The task is to find the strain along [111] under uniaxial stress that brings the mean nearest-neighbour distance of GaAs (zinc blende) to 2.4482 Å, within 0.0030 Å. Each run is a calculation with PBE in GPAW. Calculations are available only at the following settings: -4.5, -3, -1.5 and 0 %.

The first run, at 0 %, gives 2.4974 Å. So far the result is too high. It is known that stretching a crystal usually moves its atoms apart. The search therefore moves to -1.5 %. The value there is 2.4766 Å. A straight line through the two latest results suggests about -3.5 %. Since -3 % is the nearest setting, we run there. It gives 2.4580 Å. The step was in the right direction but too small. The next setting is -4.5 %. There the value is 2.4412 Å. The target of 2.4482 Å falls between the results of -4.5 % and -3 %, which are adjacent settings. Both miss the tolerance. We therefore report -4.5 % as the closest, with 2.4412 Å. A linear estimate gives about -3.9 % for the target.